A lattice parameter c of 22.0258 Å, within 0.0400 Å, is targeted for LuTlSe2 (R-3m) by varying the share of Se replaced by P. All runs were made in the unnamed plane-wave code with PBEsol. Apart from 0, 7.14, 12.5 and 25 %, no settings are accessible to the runs.

Starting at 7.14 %, the result is 22.5708 Å. Because the value lies above the target and the direction is unknown after one run, a run at 25 % followed. It gives 22.0206 Å. This falls within the tolerance, so the search is complete after two runs. Interpolating between the runs, a value of exactly 22.0258 Å is estimated at about 24.83 %.